Using SIESTA and PBEsol, we look for the pressure at which the calculated density of Al2GaAs2P (P3m1) equals 3.985 g/cm³, allowing a deviation of 0.010 g/cm³. For this task, the runs have been set up at 0, 1.5, 3, 4.5 and 6 GPa and at no other settings.

Our first run is at 0 GPa, and it comes out at 3.784 g/cm³. Our current result is too low, and we know that pressure raises the density. This tells us which side of the range to search, and the next run, with 1.5 GPa, gives 3.857 g/cm³. If we draw a straight line through the two most recent results, it meets the target near 4.1 GPa. We therefore run at 4.5 GPa, the closest setting we can use, and get 3.991 g/cm³. This result is within the tolerance, which completes the search.

The table below lists every run described above, in the order in which it was carried out.

```
pressure (GPa),density (g/cm³)
0,3.784
1.5,3.857
4.5,3.991
```